Which of 12 crystals of four elements has a minimum direct gap of 3.2 eV within 0.1 eV? The minimum direct gap is calculated with r2SCAN in the unnamed code, one candidate at a time. The structures had been relaxed with LDA before these calculations. The known mean atomic mass of the candidates is as follows:

```
candidate    structure  mean atomic mass (u)
Y2ScGaN4          R-3m                 43.56
LaScNb2O8           C2                 41.47
LaNb2AlO8           C2                 39.97
In2CdSiO6         I4/m                 46.61
Be2Cd2HgTe5        R3m                108.14
Cd3Hg2Te3S2         Cm                118.53
Mg2ZnCdO4         P3m1                 36.30
Ga2In3As2P3       Imm2                 72.67
ZrSiGe2O8         C2/m                 32.71
MgSnTeS            R3m                 75.67
ZnIn2SiO6         I4/m                 41.91
Ga2In2N3F3          R3                 46.81
```

Earlier results for crystals of four elements show that those with a higher mean atomic mass mostly have a smaller minimum direct gap, which guides the choice.

Y2ScGaN4 comes first and gives 1.8 eV.

This is too low, so a crystal with a lower mean atomic mass follows: Mg2ZnCdO4 (36.30 u), which gives 1.5 eV.

Contrary to the rule of thumb, the result moved away from the target with Mg2ZnCdO4. Factors other than the mean atomic mass play a role, and we go on. Since the result is too low, we turn to a lower mean atomic mass and take ZrSiGe2O8 (32.71 u). It gives 3.2 eV.

The search therefore ends here, with this crystal as the one sought.